Searching crystals of space group R-3m for a given mean nearest-neighbour distance

Among 15 crystals of space group R-3m, which one has a mean nearest-neighbour distance of 1.964 Å to within 0.030 Å? I find out by calculating candidates one by one with PBE, in the unnamed code.

I list the candidates with their mean atomic mass, which is known in advance.

```
candidate	mean atomic mass (u)
BP	20.89
AuBO2	59.94
Pd3Pb2As	134.76
GaP	50.35
La2PN	80.70
Zn2Sn3O5	56.69
Zr2Ta3N5	79.53
TiTaC2	63.21
CoPtSi4	61.06
CuAg3I4	111.84
Sc2CN	28.98
FeAu4	168.75
Al2Ga3Co5	55.78
ZnNiSe2	70.50
LiAlO2	16.48
```

Earlier results for crystals of space group R-3m show that those with a higher mean atomic mass mostly have a larger mean nearest-neighbour distance, and I use this to guide the choice.

A first calculation, for Zn2Sn3O5, gives a mean nearest-neighbour distance of 2.347 Å.

Since the result lies above the target, I choose a candidate with a lower mean atomic mass. It is LiAlO2 (16.48 u), and the result is 1.978 Å.

This crystal fits 1.964 Å, and it ends the search after two runs.